## Searching among crystals that contain calcium for a chosen Debye temperature

Out of 11 crystals that contain calcium, one is sought whose Debye temperature equals 512 K within 10 K. The Debye temperature is computed candidate by candidate with PBEsol in the unnamed code.

The starting point is the mean nearest-neighbour distance of each candidate, taken from earlier calculations. The table lists them.

| candidate | structure | mean nearest-neighbour distance (Å) |
|---|---|---|
| Ba2CaTi3O9 | Cmmm | 2.11 |
| CaCo2O6 | P-31m | 1.88 |
| Ca2Sb | I4/mmm | 3.17 |
| CaPdBN | P4/nmm | 1.84 |
| CaCdSn2P4 | I-4 | 2.55 |
| CaLi | CsCl type | 3.41 |
| Ca3GeS | Imma | 2.74 |
| SrCaTi2O6 | P4/mmm | 2.09 |
| SrCaCd4As4 | C2/m | 2.77 |
| BaCaSn2O6 | P4/mmm | 2.19 |
| SrCaO2 | P-3m1 | 2.46 |

Earlier results for crystals that contain calcium show that the mean nearest-neighbour distance and the Debye temperature mostly move in opposite directions. This trend guides the choice of candidates. For the first candidate, Ca2Sb, the Debye temperature is 287 K. This result is too low. A crystal with a smaller mean nearest-neighbour distance is taken next. This is CaCdSn2P4, with a mean nearest-neighbour distance of 2.55 Å, and it gives 221 K. The result for CaCdSn2P4 moved away from the target, against the rule of thumb. The mean nearest-neighbour distance is therefore not all that counts. The search goes on. Since the result is too low, a candidate with a smaller mean nearest-neighbour distance is chosen. CaPdBN has a mean nearest-neighbour distance of 1.84 Å and gives 512 K. It meets the target of 512 K within the tolerance. The search ends after three runs.